Finding the biaxial strain in the (001) plane that gives SiGe3O8 (Cmmm) a chosen minimum direct gap

We want to know at which biaxial strain in the (001) plane the minimum direct gap of SiGe3O8 (Cmmm) comes to 4.150 eV, allowing a deviation of 0.020 eV. Calculations with HSE06@PBE in GPAW give the answer. Before these calculations, the structures had been relaxed with another method, PBEsol. You may choose only among 0, +1, +2 and +3 %, since no other settings can be run.

At +1 %, the first run gives a value of 4.038 eV. The result lies too low. One point alone does not show the trend, so we add a run at +3 %, which yields 3.851 eV. From the last two runs, a linear estimate gives about −0.2 %. The run at 0 %, the nearest setting available, yields 4.155 eV. At 0 %, with 4.155 eV, the 4.150 eV target is met after three runs.

The runs discussed above are gathered in the following table, listed in the order they were carried out.

| strain (%) | minimum direct gap (eV) |
|---|---|
| 1 | 4.038 |
| 3 | 3.851 |
| 0 | 4.155 |